Among 12 crystals that contain aluminium, we seek one with a band gap of 0.446 eV, allowing a deviation of 0.100 eV. Each candidate is calculated separately with PBEsol+D3(BJ), using SIESTA.

The known mean atomic masses of the candidates are given in the table that follows.

| candidate | structure | mean atomic mass (u) |
|---|---|---|
| AlCdAsSe | R3m | 73.3 |
| Al3InO6 | R3 | 29.2 |
| GaAlN2 | R3m | 31.2 |
| Al2BAs3 | I-4m2 | 48.3 |
| AlInSbP | Pmm2 | 73.6 |
| AlInAs2 | P3m1 | 72.9 |
| Al5SbAs4 | R3m | 55.6 |
| AlGaInN3 | Cm | 42.3 |
| Al2SeS | R3m | 41.2 |
| Al5As4P | R3m | 46.6 |
| AlGa6Sb2As5 | Cm | 76.0 |
| Al2SeS | Cm | 41.2 |

Among crystals that contain aluminium, earlier results indicate that a higher mean atomic mass mostly goes with a smaller band gap, so the search was steered by the mean atomic mass of each candidate.

Calculating GaAlN2 first yields a band gap of 2.841 eV.

Being above the target, this calls for a higher mean atomic mass. The next candidate is therefore AlInSbP, whose mean atomic mass of 73.6 u leads to 0.418 eV.

This crystal is therefore the one the search was looking for, found after two runs.